Search among films with (001) faces for a crystal with a prescribed ionisation energy

Among 8 films with (001) faces, we searched for one with an ionisation energy of 7.5 eV, within 0.1 eV, calculating one candidate at a time with VASP at the HSEsol level. All calculations were carried out on structures that had been relaxed beforehand using r2SCAN. For each candidate, the table below gives the band gap obtained in earlier calculations.

| candidate | crystal structure | film | band gap (eV) |
|---|---|---|---|
| CaTiO3(001) | Pnma | 8.0 Å | 3.71 |
| YWN3(001) | C2/c | 11.6 Å | 2.57 |
| YbS(001) | rock salt | 17.0 Å | 2.72 |
| MgTe(001) | rock salt | 14.9 Å | 1.09 |
| MgZnO2(001) | I4_1/amd | 10.6 Å | 2.95 |
| TiO2(001) | Pnma | 13.6 Å | 4.07 |
| Ta2O5(001) | C2/c | 13.4 Å | 4.19 |
| BeO(001) | P4_2/mnm | 8.1 Å | 7.01 |

In earlier results for films with (001) faces, crystals with a larger band gap mostly had a higher ionisation energy as well, which guides the selection here.

1. A first calculation for MgTe(001) gives 5.5 eV.
2. With the result below the target, we turned to CaTiO3(001), whose band gap of 3.71 eV is larger, and found 7.2 eV.
3. On a linear estimate, the target should be met at a band gap near 4.17 eV. Ta2O5(001), with a band gap of 4.19 eV, is the nearest of the remaining crystals and gives 9.5 eV.
4. On a linear estimate from the two most recent results, the target corresponds to a band gap near 3.77 eV. The closest remaining candidate is TiO2(001), at 4.07 eV. Its result is 7.7 eV.

The search therefore concludes without finding a suitable crystal. According to the guiding rule and the values obtained so far, the band gap of the wanted crystal should lie between 3.71 eV and 4.07 eV, but every untried candidate lies outside this window. The nearest value, 7.7 eV, was found for TiO2(001).